Searching crystals of space group Imm2 that contain phosphorus for a crystal with a given minimum direct gap

We calculate the minimum direct gap of 10 crystals of space group Imm2 that contain phosphorus one by one with HSE06 in VASP until one reaches 1.83 eV within 0.06 eV. We relax the crystal structures with r2SCAN before these calculations.

Below, we list the mean atomic mass of each candidate, available before the search.

```
candidate	mean atomic mass (u)
Al3In2As4P	64
AlGaInP3	51
In3AsP2	80
In5Sb3P2	100
Al5As4P	47
Al3SbAsP	51
Ga5As4P	68
In5As4P	90
Ga5P4N	49
GaInBP3	48
```

Among crystals of space group Imm2 that contain phosphorus, a higher mean atomic mass mostly goes with a smaller minimum direct gap, according to earlier results. The search uses this to pick candidates.

The search begins with In5As4P. Its minimum direct gap is 0.55 eV.

The result is too low, so we move to a crystal with a lower mean atomic mass: AlGaInP3, with 51 u. It gives 2.32 eV.

By linear estimate from the last two results, the target lies near a mean atomic mass of 62 u. The closest remaining candidate, Al3In2As4P at 64 u, gives 1.87 eV.

The result identifies this crystal as the one sought, which completes the search.